## A crystal with a wanted mean nearest-neighbour distance among crystals that contain titanium

Among 10 crystals that contain titanium, we search for one with a mean nearest-neighbour distance of 2.4301 Å within 0.0200 Å, calculating each candidate separately with MACE-MPA-0 in MACE 0.3.16.

The candidates, with their known mean atomic mass, are:

<table>
<tr><th>candidate</th><th>mean atomic mass (u)</th></tr>
<tr><td>TiTaN2 (R-3m)</td><td>64.2</td></tr>
<tr><td>TiTaN2 (Pmm2)</td><td>64.2</td></tr>
<tr><td>LiTi2BiO6 (P4/mmm)</td><td>40.8</td></tr>
<tr><td>TiVMoN3 (Imm2)</td><td>39.5</td></tr>
<tr><td>TiAl4W (Amm2)</td><td>56.6</td></tr>
<tr><td>Ti2CoCuSb2 (R3m)</td><td>77.0</td></tr>
<tr><td>Zr2TiSe6 (P-3m1)</td><td>78.2</td></tr>
<tr><td>TiFe6Ge6 (P6/mmm)</td><td>63.0</td></tr>
<tr><td>KTi2BiO6 (C2/m)</td><td>44.0</td></tr>
<tr><td>Ti3Co3SiGe2 (P-62c)</td><td>54.9</td></tr>
</table>

Among crystals that contain titanium, earlier results show that the mean nearest-neighbour distance is mostly larger where the mean atomic mass is higher. This rule guides the search. To start, we take TiAl4W, which gives 2.6736 Å. To bring the value down, LiTi2BiO6 is calculated (mean atomic mass 40.8 u, lower): 2.0899 Å. As the value falls short of the target, the next candidate should have a higher mean atomic mass. This is Ti3Co3SiGe2, at 54.9 u, which gives 2.4302 Å. The search ends with Ti3Co3SiGe2 at 2.4302 Å, after three runs.